Goal: the biaxial strain in the (001) plane at which the density of Sr2HfRuO6 (C2/m) reaches 6.69 g/cm³, within 0.01 g/cm³. Calculations use MACE-MPA-0 in MACE. The choice is limited to 0, +1.5, +3 and +4.5 %. Runs at other settings are not possible.

The first run is at 0 %. It gives 6.89 g/cm³. The result is too high. From physics, stretching a crystal usually lowers its density. That points to +3 % as the next setting. +3 % gives 6.69 g/cm³. This is within the tolerance. The search ends here.